### Co2Ni2RuSi10 (R3m): finding the pressure that gives a chosen volume per atom

At what pressure does the volume per atom of Co2Ni2RuSi10 (R3m) reach 13.11 Å³, within 0.02 Å³? Calculations with PBEsol in SIESTA answer this question. Calculations can be run only at the settings 0, 1.5, 3 and 4.5 GPa.

The first run, at 4.5 GPa, gives 12.90 Å³. The value so far is too low. It is known that pressure lowers the volume per atom. The next setting is therefore 1.5 GPa, on the side this points to. It gives 13.10 Å³. This lies within the tolerance. The search ends here.